Ba2HfTiO6 (P4/mmm): setting the in-plane stress by varying the biaxial strain in the (100) plane

At which biaxial strain in the (100) plane does the in-plane stress of Ba2HfTiO6 (P4/mmm) come to -2.656 GPa, within 0.500 GPa? This was determined from MACE-MPA-0 calculations in MACE 0.3.16. Apart from -1.6, -0.8, +0.8 and +1.6 %, no settings are accessible to the runs.

A first calculation was made at +0.8 %, giving 2.510 GPa.

The value so far is too high. Since more stretching needs more tensile stress, the next run uses -1.6 %, which gives -5.710 GPa.

From a straight line through the two most recent results, the target should be met near -0.71 %. The run was made at -0.8 %, the nearest possible setting, giving -2.731 GPa.

The result is close enough to the target of -2.656 GPa, and three runs were needed in total.